The aim was to find the biaxial strain in the (010) plane at which the in-plane stress of Fe3Ni2AgPt6 (C2/m) reached -3.1 GPa, within 0.6 GPa. This was determined by calculations with SevenNet-0 in SevenNet. The calculations were restricted to -2.4, -1.2, +1.2 and +2.4 %, and no other settings were available.

Starting at +2.4 %, the calculation gave a value of 7.0 GPa.

The current value was too high, and because more stretching needs more tensile stress, the search turned to the side this implied. At -1.2 % the result was -3.1 GPa. This met the target of -3.1 GPa within the tolerance, and no further runs were made.